Among 11 crystals that contain germanium, I want the one whose minimum direct gap comes to 3.525 eV within 0.070 eV. The minimum direct gap is calculated with LDA in GPAW 26.7.0, candidate by candidate. The structures were relaxed beforehand with PBEsol, not with the method used here. The candidates with their known mean atomic mass:

```
candidate    structure  mean atomic mass (u)
Si2GeN4             Cc                  26.4
ZrTiGePbO6        Pmm2                  51.5
Hf2TiGeO8         P2/m                  50.5
Zr2HfGeO8        P-4m2                  46.8
GePbSeS         Pmc2_1                  97.7
SiGe2SnO8         Cmmm                  35.0
GeSn2N4             Pm                  52.3
Cs4ZrGeCl12       R-3m                  62.3
Ge2SnO6           C222                  40.0
MgGeN2            R-3m                  31.2
Zn4SiGeO8         P3m1                  35.0
```

My choice follows earlier results for crystals that contain germanium, in which a higher mean atomic mass mostly came with a smaller minimum direct gap. For GePbSeS, the first candidate, the minimum direct gap is 0.875 eV. Too low. I switch to a lower mean atomic mass, choosing Ge2SnO6 at 40.0 u: 2.436 eV. That is below the target. I move to a lower mean atomic mass and take Si2GeN4 (26.4 u), which gives 3.528 eV. That is the one. I stop here.